The task is to find out at which share of Al replaced by B the volume per atom of Al3Ga3Sb5As (Cm) equals 26.97 Å³, within 0.30 Å³, using calculations with LDA in the unnamed plane-wave code. For this question, the runs are limited to 0, 33.3, 66.7 and 100 %. Other settings cannot be computed here.

We start at 33.3 % and get 25.07 Å³.

That is too low, and one run alone does not tell us which way to go, so we make a second run at 0 %. It gives 27.11 Å³.

This result is within the tolerance, and we are done after two runs.